At what share of Ge replaced by C does Si7Ge3 (Imm2) attain a mean nearest-neighbour distance of 2.204 Å, to within 0.020 Å? Calculations with PBE in GPAW are used to answer this. Within this study, a crystal can be evaluated at 0, 33.3, 66.7 and 100 % only.

Starting at 100 %, one obtains 1.915 Å. The initial calculation was made at an extreme setting and produced a value below the target. This leaves only settings on one side, and the search proceeds to 66.7 %, for which the result is 2.031 Å. Although the change was in the right direction, the target was not reached. Continuing to 33.3 % yields 2.205 Å. This agrees with the target of 2.204 Å within the tolerance, and the search ends after three runs.